# Search for the biaxial strain in the (001) plane that gives La3Al2FeO9 (P4/mmm) the wanted mean nearest-neighbour distance

At which biaxial strain in the (001) plane does the mean nearest-neighbour distance of La3Al2FeO9 (P4/mmm) reach 2.040 Å, within 0.003 Å? This was determined with PET-OMat-S calculations in UPET 0.3.1. Runs are restricted to -3.6, -2.4, -1.2 and 0 %.

A value of 2.061 Å is obtained in the first run, at 0 %. It is known that stretching a crystal usually moves its atoms apart. With the current value too high, -1.2 % is chosen next and yields 2.049 Å.

The linear estimate based on the last two runs is about -2.1 %. Running at the nearest available setting, -2.4 %, yields 2.033 Å. Between the adjacent settings -2.4 % and -1.2 % the results enclose 2.040 Å without either lying within the tolerance. A linear estimate between them gives about -1.9 %. The closest of the computed results is 2.033 Å, obtained for -2.4 %.

For reference, the runs discussed above are summarized below in chronological order.

<table>
<tr><th>strain (%)</th><th>mean nearest-neighbour distance (Å)</th></tr>
<tr><td>0</td><td>2.061</td></tr>
<tr><td>-1.2</td><td>2.049</td></tr>
<tr><td>-2.4</td><td>2.033</td></tr>
</table>